The task is to find, among 10 films with (101) faces that contain phosphorus, a crystal with a density of states near the Fermi level of 0.43 states/eV per atom, within 0.02 states/eV per atom. Candidates are calculated one at a time with PBEsol in VASP.

Values of mean nearest-neighbour distance for all candidates are available from previous calculations:

\begin{tabular}{lrrr}
\hline
candidate & crystal structure & film & mean nearest-neighbour distance (Å) \\
\hline
BaCu2AsP(101) & – & 8 Å, P at the surface & 2.4829 \\
SrCo2P2(101) & I4/mmm & 10.6 Å & 2.3305 \\
Co10B3P2(101) & – & 8 Å, P at the surface & 2.0717 \\
LaCo2P2(101) & I4/mmm & 3.5 Å & 2.2882 \\
LaFe2BiP(101) & – & 7 Å, Bi at the surface & 2.4184 \\
CsMn2P2(101) & I4/mmm & 7.3 Å & 2.4773 \\
CaCo2AsP(101) & – & 7 Å, P at the surface & 2.3184 \\
BaMn2P2(101) & I4/mmm & 10.8 Å & 2.4243 \\
BaIr2P2(101) & I4/mmm & 3.8 Å & 2.4417 \\
LaFe2PN(101) & – & 7 Å, N at the surface & 2.0699 \\
\hline
\end{tabular}

In earlier results for films with (101) faces that contain phosphorus, the density of states near the Fermi level is mostly lower when the mean nearest-neighbour distance is larger. This relation is used to select the next candidate.

1. The first candidate is Co10B3P2(101), with a calculated density of states near the Fermi level of 1.02 states/eV per atom.
2. The result is too high. The next candidate, BaIr2P2(101), has a larger mean nearest-neighbour distance (2.4417 Å) and gives 1.04 states/eV per atom.
3. For BaIr2P2(101), the result departed from the target, in contrast to the expected trend. This shows that the mean nearest-neighbour distance alone does not decide the result. The search continues. Since the value exceeds the target, a crystal with a larger mean nearest-neighbour distance is chosen next. This is BaCu2AsP(101), at 2.4829 Å, which gives 0.36 states/eV per atom.
4. From a straight line through the last two results, the target corresponds to a mean nearest-neighbour distance of about 2.4787 Å. The nearest candidate left is CsMn2P2(101), with 2.4773 Å. It gives 0.44 states/eV per atom.

The result agrees with the target of 0.43 states/eV per atom within the tolerance. The search ends with this crystal.